## Tuning the band gap of MgGeO2 (Amm2) through the pressure

Using PBE in GPAW, we search for the pressure at which the band gap of MgGeO2 (Amm2) equals 0.86 eV to within 0.01 eV. The geometries entering these calculations come from a prior relaxation with PBEsol. The calculations, however, can be carried out only at 0, 5, 10 and 15 GPa, so any answer has to come from among these settings.

At 15 GPa, the first calculation gives a value of 0.81 eV.

A value that is too low at an end of the range tells us which way to go, since settings exist on one side only. The next step is 5 GPa, and this run gives 0.93 eV.

By a linear estimate from the last two runs, the target should lie at about 10.8 GPa. The run at 10 GPa, the nearest setting available, gives 0.86 eV.

That falls within the tolerance, so no further runs are needed, and the search is complete after three runs.